The task is to find the biaxial strain in the (010) plane at which the density of WMo3S8 (Imm2) reaches 5.97 g/cm³, within 0.01 g/cm³. We answer this with LDA calculations in SIESTA 5.4.2. Calculations are limited to this set: 0, +0.5, +1 and +1.5 %.

We start at +1.5 % and get 5.82 g/cm³. It helps to remember that stretching a crystal usually lowers its density. Our value is too low, so +0.5 % is the next setting on the right side, and it gives 5.92 g/cm³. Drawing a straight line through the last two results, the target lies near 0.00 %. The nearest available setting, 0 %, gives 5.97 g/cm³. That is close enough to 5.97 g/cm³, and the search ends after three runs.